This exercise finds the strain along [0001] under uniaxial stress giving B3SbAs2 (P3m1) a density of 5.485 g/cm³, within 0.007 g/cm³. All runs are PBE calculations in GPAW. Only the settings -2.4, -1.6, -0.8 and 0 % are available for runs.

Starting at 0 % gives 5.471 g/cm³. So far the result is too low. We know that stretching a crystal usually lowers its density. This points to -0.8 % as the next setting, which gives 5.508 g/cm³. No available setting meets the target of 5.485 g/cm³. It lies between the results for the neighbouring settings -0.8 % and 0 %, but both miss the tolerance. The best of the two is 0 %, which gives 5.471 g/cm³. Linear interpolation places the target near -0.30 %.